# Searching crystals that contain silicon for a chosen volume per atom

Among 9 crystals that contain silicon, one with a volume per atom of 10.12 Å³, within 0.60 Å³, is wanted. The calculations are done with LDA in CP2K 2026.2, candidate by candidate. Before the search begins, the mean atomic mass is known for every candidate. The table lists these values.

| candidate | structure | mean atomic mass (u) |
|---|---|---|
| CaSi2 | R-3m | 32 |
| Si3Sn5 | P-43m | 85 |
| Mo5SiB2 | I4/mcm | 66 |
| Si4C | C2/m | 25 |
| HgSiB2C | Pmn2_1 | 52 |
| Si3Sn3C2 | P3m1 | 58 |
| Si2CO6 | C2 | 18 |
| Cu2HgSiTe4 | Ama2 | 108 |
| ZrSiO4 | F-43m | 31 |

In earlier results for crystals that contain silicon, the mean atomic mass and the volume per atom mostly rise together, so a higher mean atomic mass points to a larger volume per atom. This guides the choice.

A first calculation for Cu2HgSiTe4 gives 27.11 Å³. Too high. The next choice is ZrSiO4, with a lower mean atomic mass of 31 u, and it yields 22.87 Å³. The value lies above the target. We therefore choose a crystal with a lower mean atomic mass, namely Si2CO6 (18 u), which gives 9.85 Å³. This result meets the tolerance, so this crystal is the one we wanted.